The question to be answered is which of 8 crystals of space group R-3m has an effective hole mass of 1.357 mₑ, within 0.030 mₑ. The effective hole mass is calculated for one candidate at a time with r2SCAN+D3(BJ)-ATM in the unnamed plane-wave code.

The following values of the band gap are available from earlier calculations.

```
candidate  band gap (eV)
ScBN2              0.518
AlGaAu2O4          0.553
CaCl2              5.779
Ga4C3              0.548
LiAg3O2            1.176
Na3AuI4            1.856
MgCl2              6.452
ZrSn3S8            0.974
```

The selection is guided by earlier results for crystals of space group R-3m, in which a larger band gap mostly accompanies a larger effective hole mass.

1. LiAg3O2 is calculated first. The result is 0.583 mₑ.
2. Since the result falls short of the target, the next candidate should have a larger band gap. MgCl2 is chosen (6.452 eV), and 1.365 mₑ is obtained.

This crystal is therefore the one sought, and the search is ended.